There are 14 crystals that contain oxygen to choose from, and the aim is a minimum direct gap of 2.1 eV, within 0.2 eV. Each candidate's minimum direct gap is computed separately at the WC level in GPAW 26.7.0. The crystal structures had previously been relaxed with HSE06. The table below gives the mean atomic mass of each candidate, which is known in advance.

| candidate | mean atomic mass (u) |
|---|---|
| Rb2Li2Br2O (I4/mmm) | 51.5 |
| Zr3TiO8 (I-42m) | 37.5 |
| GaCuO2 (R-3m) | 41.3 |
| Cs2Rb2Br2O (I4/mmm) | 87.5 |
| CaPb2O5 (C2/c) | 66.8 |
| GaBiTeO6 (P312) | 55.8 |
| BeO (P4_2/mnm) | 12.5 |
| VInO4 (I4_1/a) | 38.3 |
| SiGeO4 (I-4) | 27.5 |
| GaSiO3 (P-31m) | 29.2 |
| TiSiO4 (P2_1) | 23.3 |
| CdTiO3 (I4/mcm) | 41.7 |
| Rb2K2Br2O (I4/mmm) | 60.7 |
| NbGaO4 (P2/c) | 37.8 |

Earlier results for crystals that contain oxygen show that those with a higher mean atomic mass mostly have a smaller minimum direct gap, and this guides the choice of candidate.

1. Starting with Cs2Rb2Br2O, one obtains a minimum direct gap of 0.6 eV.
2. As the result falls short of the target, the next candidate should have a lower mean atomic mass. Rb2K2Br2O, with 60.7 u, yields 1.1 eV.
3. To raise the result, a candidate with a lower mean atomic mass is needed, and Rb2Li2Br2O (51.5 u) is calculated next, giving 2.1 eV.

This is the crystal that was sought, and the search ends after three runs.